My aim was to find the share of Ir replaced by Co for which the lattice parameter b of IrMo (Pmma) comes to 2.77 Å with an accuracy of 0.01 Å. I did this with SevenNet-0 in SevenNet 0.13.0. My calculations are limited to the settings 0, 37.5, 62.5, 75 and 100 %.

At 37.5 %, where I began, the value came out as 2.71 Å. The value was below the target, but with only one run I did not know in which direction to change the setting. I therefore tried 62.5 % next and got 2.67 Å. To correct the wrong direction of the last step, I ran 0 % next and obtained 2.78 Å. Because this result is within the tolerance of the target, I did not need any further runs.

I have collected every run in the following table, keeping the order in which they were done.

| share replaced (%) | b (Å) |
|---|---|
| 37.5 | 2.71 |
| 62.5 | 2.67 |
| 0 | 2.78 |